Here is how I searched 14 crystals of the Cu3Au type for a maximum zone-centre phonon frequency without LO shift of 252.7 cm⁻¹, within 5.0 cm⁻¹. The runs used PBEsol in SIESTA, one candidate at a time. Here is the bulk modulus of each candidate from earlier calculations.

| candidate | bulk modulus (GPa) |
|---|---|
| NaBi3 | 47 |
| NaSn3 | 42 |
| ScGa3 | 86 |
| NaGe3 | 55 |
| TiNi3 | 224 |
| Cu3Pt | 199 |
| LaGe3 | 72 |
| MgIn3 | 45 |
| Mg3Pd | 67 |
| TaCu3 | 184 |
| NiPd3 | 218 |
| GaRu3 | 267 |
| YGa3 | 73 |
| La3Pb | 48 |

Earlier results for crystals of the Cu3Au type show that those with a higher bulk modulus mostly have a higher maximum zone-centre phonon frequency without LO shift. I used that to pick the next candidate.

The first candidate was NaBi3. Its maximum zone-centre phonon frequency without LO shift came out at 148.6 cm⁻¹. That is too low, so I picked a crystal with a higher bulk modulus: Cu3Pt, at 199 GPa. It gave 245.8 cm⁻¹. A linear estimate from the last two results points to a bulk modulus near 210 GPa. The closest remaining candidate is NiPd3 (218 GPa). The result was 253.3 cm⁻¹. This one fits, so I stopped here.